Here's the question. At what pressure does the density of NaAlSi (P4/nmm) reach 2.42 g/cm³, within 0.01 g/cm³? We answer it with LDA calculations in GPAW 26.7.0. Runs are possible at 0, 2, 4 and 6 GPa. That's the full list.

At 0 GPa, the result is 2.18 g/cm³. That's our starting point. So far the value is too low. We know that pressure raises the density. So the next setting is 2 GPa. It gives 2.27 g/cm³. Put a straight line through those two points. The target sits at roughly 5.3 GPa. We run 6 GPa, the nearest setting, and get 2.42 g/cm³. That is inside the tolerance. We end the search after three runs.